We want to find the pressure at which H4CN2O (Pnma) has a lattice parameter c of 4.54 Å, give or take 0.01 Å. To get there, we run r2SCAN+D3(BJ) in the unnamed code. We can only run it at 0, 2, 4 and 6 GPa, so those are the settings to pick from.

The first run, at 2 GPa, gives 4.64 Å.

The value so far is too high, and we know that pressure usually shortens the lattice parameters. That points us to 4 GPa, which gives 4.58 Å.

A linear estimate based on the last two runs says about 5.3 GPa. The nearest setting we have is 6 GPa, giving 4.54 Å.

This result meets the target within the tolerance, and with three runs made, we're finished.

Putting all of those runs in one place, in order, gives the following table.

| pressure (GPa) | c (Å) |
|---|---|
| 2 | 4.64 |
| 4 | 4.58 |
| 6 | 4.54 |